The volume per atom of crystals of space group Pm-3m: a screening for a specified value

From a set of 11 crystals of space group Pm-3m, a crystal with a volume per atom of 23.23 Å³, within 0.60 Å³, is to be found. For this, rev-vdW-DF2 calculations in CP2K 2026.2 are carried out on one candidate after another. The table below gives the known mean atomic mass of every candidate.

```
candidate,mean atomic mass (u)
Sc4Se3S,56
Se,79
Ti4C3N,30
La4Se3S,103
YIn3N4,61
La3TlC,127
Zr4C3N,52
CaPb3S4,99
Sc3TlC,70
Sc3GaC,43
Sc3InC,52
```

Among crystals of space group Pm-3m, earlier results indicate that a higher mean atomic mass mostly goes with a larger volume per atom. The search uses this as a guide.

The first calculation concerns Zr4C3N. Its volume per atom comes out at 12.85 Å³. To bring the result up, a candidate with a higher mean atomic mass is needed. The next calculation is for CaPb3S4, with a mean atomic mass of 99 u, and gives 26.54 Å³. A straight line through the last two results puts the target at a mean atomic mass of about 88 u. Of the remaining candidates, Se comes closest (79 u), and it gives 22.86 Å³. This lies within the tolerance, and the crystal is accordingly the one being looked for.